Finding among crystals of space group P6_3/mmc that contain oxygen a crystal with a given band gap

The aim is to find, among 9 crystals of space group P6_3/mmc that contain oxygen, a crystal with a band gap of 1.30 eV, accepted within 0.06 eV. Each candidate is calculated separately with PBEsol, using SIESTA 5.4.2. The calculations start from structures that were relaxed earlier with PBE. The following table gives the mean atomic mass of every candidate, which is known in advance.

| candidate | mean atomic mass (u) |
|---|---|
| Zn4AlInO7 | 39.64 |
| Sc2Zn2O5 | 33.41 |
| BaTiO3 | 46.64 |
| Zn4GaInO7 | 42.93 |
| ScBiO3 | 60.39 |
| LuGaO3 | 58.54 |
| BaMnO3 | 48.05 |
| YScO3 | 36.37 |
| ScZn4InO7 | 41.02 |

In earlier results for crystals of space group P6_3/mmc that contain oxygen, the band gap mostly falls as the mean atomic mass rises, so that a higher mean atomic mass goes with a smaller band gap. The candidates are chosen accordingly.

The search begins with Zn4GaInO7, which gives 1.01 eV.

The last result falls short of the target, so ScZn4InO7 is calculated next, with a lower mean atomic mass of 41.02 u. It gives 1.30 eV.

This crystal is the one that was looked for, so the search ends here.